To find a crystal among 13 point defects in crystals that contain niobium whose change in volume per atom equals 3.006 % within 0.200 %, we calculated the change in volume per atom candidate by candidate using rev-vdW-DF2 in VASP. For each candidate, the distance to the site's neighbours obtained in earlier calculations is given in the table below.

| candidate | crystal structure | defect | mean distance to neighbours (Å) |
|---|---|---|---|
| NbW2MoS8 | Pmm2 | Ta-doped, cell of 24 atoms | 2.4533 |
| NbWTe2Se2 | P3m1 | In-doped, cell of 24 atoms | 2.8410 |
| NbWS4 | P-6m2 | Fe-doped, cell of 24 atoms | 2.3306 |
| NbSbI | P-6m2 | 25% Te | 2.7619 |
| NbSnS4 | P3m1 | Cr-doped, cell of 24 atoms | 2.4445 |
| NbWTeSe3 | P3m1 | As-doped, −1% biaxial strain in the (0001) plane, cell of 24 atoms | 2.5368 |
| NbWTe3S | P3m1 | As-doped, cell of 24 atoms | 2.5983 |
| NbW2SnS8 | P-6m2 | Te-doped, cell of 36 atoms | 2.7986 |
| NbMnBr6 | P-31m | 16.7% S | 2.3367 |
| NbRhTe2Se2 | Pm | Cl-doped, cell of 24 atoms | 2.5700 |
| NbWTeS3 | P3m1 | Bi-doped, +0.8% biaxial strain in the (0001) plane, cell of 24 atoms | 2.9608 |
| Nb2W2SeS7 | P3m1 | 14.3% Sb | 3.0116 |
| NbInTl4S6 | Cm | 8.33% P | 2.3526 |

Earlier results for point defects in crystals that contain niobium show that those with a larger distance to the site's neighbours mostly also have a larger change in volume per atom, and this trend guided the choice among the candidates.

For the first candidate, Te-doped NbW2SnS8, we obtain a change in volume per atom of 2.151 %.

This is below the target, so we turned to a crystal with a larger distance to the site's neighbours, namely Bi-doped NbWTeS3 (2.9608 Å), which gives 0.193 %.

The result for Bi-doped NbWTeS3 did not follow the expected trend and moved away from the target, a reminder that the distance to the site's neighbours is not all that matters. The search went on from there. As the value lies below the target, the search continued with Nb2W2SeS7 with 14.3% Sb, which has a larger distance to the site's neighbours of 3.0116 Å and gives 3.018 %.

Its value matches the target of 3.006 % within the tolerance, so this is the crystal that was sought.